Candidates: 10 point defects in crystals that contain chromium. Target change in volume per atom: −3.028 %, within 0.200 %. Method: SevenNet-0 in SevenNet, one candidate at a time. Known values of the distance to the site's neighbours, from earlier calculations, are as follows:

| candidate | crystal structure | defect | mean distance to neighbours (Å) |
|---|---|---|---|
| ZnCr2S4 | spinel | Mg-doped, cell of 28 atoms | 2.4220 |
| Sr3CrN3 | P6_3/m | Ni-doped, cell of 28 atoms | 1.9059 |
| CrF2 | P2_1/c | 4.17% O, −1.2% biaxial strain in the (100) plane | 1.9516 |
| CrCuSe2 | R3m | 14.3% Co | 2.3907 |
| Cr2AlB2 | Cmmm | Ga-doped, +1% biaxial strain in the (100) plane, cell of 25 atoms | 2.2945 |
| TaNbCr4 | F-43m | Zr-doped, cell of 24 atoms | 2.9559 |
| NaCrSe2 | R-3m | Cd-doped, cell of 28 atoms | 2.9231 |
| CrAl2Fe | P4/mmm | W-doped, cell of 32 atoms | 2.7813 |
| CrAgSe2 | R3m | Rb-doped, cell of 28 atoms | 3.1067 |
| Cr2Se3 | R-3 | 25% Co | 2.4730 |

Among point defects in crystals that contain chromium, a larger distance to the site's neighbours mostly goes with a larger change in volume per atom. Earlier results show this. The choice of candidate follows it. The first candidate is Zr-doped TaNbCr4. Its change in volume per atom comes out at 1.143 %. The value lies above the target. A candidate with a smaller distance to the site's neighbours is needed. CrCuSe2 with 14.3% Co, at 2.3907 Å, gives −0.164 %. The result exceeds the target. So the search moves to a smaller distance to the site's neighbours, picking CrF2 with 4.17% O (1.9516 Å). The result is −2.943 %. This is the crystal that was looked for. The search took three runs.